For Hf3Ni2Si3 (Cmcm), the biaxial strain in the (001) plane giving a mean nearest-neighbour distance of 2.470 Å within 0.002 Å is located with PBE calculations in VASP 6.6.1. Only -1, 0, +1 and +2 % are supported as settings for new runs.

At 0 %, a value of 2.458 Å is obtained. It is known that stretching a crystal usually moves its atoms apart. With the current value too low, +2 % was therefore chosen next, and 2.482 Å was obtained.

The linear estimate based on the last two runs is +1.0 %. Taking the nearest available setting, +1 %, yields 2.469 Å. This is within the tolerance, and the search ends.